**Finding a set shear modulus among crystals that contain aluminium**

This search covers 11 crystals that contain aluminium. The target shear modulus is 20.68 GPa, within 3.00 GPa. Candidates are calculated one after the other with PET-OMAD-S in UPET.

Earlier calculations give the mean nearest-neighbour distance of each candidate. The table lists them.

| candidate | structure | mean nearest-neighbour distance (Å) |
|---|---|---|
| MgAlAu2 | P6_3/mmc | 2.688 |
| Al2GaInSb2As2 | Pm | 2.535 |
| MgZrAl4N6 | Cm | 1.914 |
| AlIn3P4 | P3m1 | 2.475 |
| AlGaInAs3 | P3m1 | 2.488 |
| AlIn2As3 | P-3m1 | 2.721 |
| Al2GaN3 | P-3m1 | 2.043 |
| AlGa7As6P2 | Cm | 2.405 |
| Al2In2BiAs3 | Amm2 | 2.555 |
| TaAlAgRu | F-43m | 2.715 |
| TiNbAl6 | Cmmm | 2.695 |

Earlier data on crystals that contain aluminium: mean nearest-neighbour distance and shear modulus mostly move in opposite directions. So a larger mean nearest-neighbour distance points to a lower shear modulus. This guides the selection.

Start with AlGaInAs3. The run gives 30.52 GPa.

Too high. So the next candidate has a larger mean nearest-neighbour distance. This is Al2GaInSb2As2, at 2.535 Å. Result: 27.00 GPa.

This is too high. The next choice is MgAlAu2, whose mean nearest-neighbour distance is larger, at 2.688 Å. It gives 43.59 GPa.

MgAlAu2 moved the value away from the target, against the rule of thumb. The mean nearest-neighbour distance alone does not decide the result. The search continues. To bring the value down, we move to TaAlAgRu, which has a larger mean nearest-neighbour distance (2.715 Å). Its result is 22.19 GPa.

The run for TaAlAgRu gives 22.19 GPa. The target is met. Total: four runs.